## Searching crystals of four elements for a desired band gap

Among 10 crystals of four elements, we look for one with a band gap of 4.93 eV, within 0.20 eV, calculating the band gap with HSE06@PBE in GPAW for one candidate at a time. The geometries used throughout were relaxed beforehand with PBE, a different method from the one used for the properties.

We start from the mean atomic mass, known in advance for all candidates:

| candidate | mean atomic mass (u) |
|---|---|
| K2TaNbO6 (P-31c) | 44.8 |
| K2TaNbO6 (R3m) | 44.8 |
| Mg2Cd4SeS5 (P3m1) | 61.5 |
| NaLaZr2O6 (Pmm2) | 44.0 |
| SiGeC2O8 (P1) | 21.1 |
| Ca6BiSbN2 (Fm-3m) | 59.9 |
| SrZr2PbO6 (Cm) | 57.3 |
| CsSnICl2 (P4/mmm) | 89.9 |
| CsCdIF2 (Pmmm) | 82.0 |
| Ba2ZrHfS6 (P4/mmm) | 73.7 |

In earlier results for crystals of four elements, candidates with a higher mean atomic mass mostly had a smaller band gap, so we let the mean atomic mass steer the search. For CsSnICl2, the first candidate, we obtain 0.88 eV. The value lies below the target, so we move to K2TaNbO6 (P-31c), whose lower mean atomic mass of 44.8 u should help. It gives 5.80 eV. The last two results, joined by a straight line, suggest a mean atomic mass of about 52.8 u. Among the remaining crystals, SrZr2PbO6 with 57.3 u is closest. Its result is 5.02 eV. This meets the target of 4.93 eV within the tolerance, so the search ends with this crystal.